I wanted to find out which of 12 crystals of four elements had a band gap of 1.75 eV, within 0.10 eV. The candidates were calculated one at a time with HSE06 in VASP 6.6.1. Before these calculations, all structures had been relaxed with PBE.

The mean atomic mass of each candidate was already known and is listed in the following table.

| candidate | mean atomic mass (u) |
|---|---|
| Al4SbAs2P (P3m1) | 51.31 |
| ScAl2Ga2N5 (P1) | 30.84 |
| In3SbPN (P3m1) | 85.20 |
| LiMnAsO4 (Pnma) | 28.69 |
| LuSc2AlO6 (P4/mmm) | 38.79 |
| Sc2GeTe3Se (Imm2) | 89.19 |
| Cs2ScInF6 (Fm-3m) | 53.96 |
| BaSrTi2O6 (Pm) | 41.67 |
| Sc2SnPbO6 (R-3) | 51.18 |
| Ge5Te3SeS (I4mm) | 85.70 |
| Mg6BiSbAs2 (Fmm2) | 62.64 |
| CdPbSeS (P3m1) | 107.66 |

For crystals of four elements, earlier results had shown that a higher mean atomic mass mostly went with a smaller band gap. The next candidate was chosen with this in mind.

The first candidate was Cs2ScInF6, with a calculated band gap of 5.17 eV. To bring the value down, a candidate with a higher mean atomic mass was needed. The choice was CdPbSeS, at 107.66 u, and its result was 1.68 eV. Since this was close enough to 1.75 eV, this crystal was the one looked for and the search ended after two runs.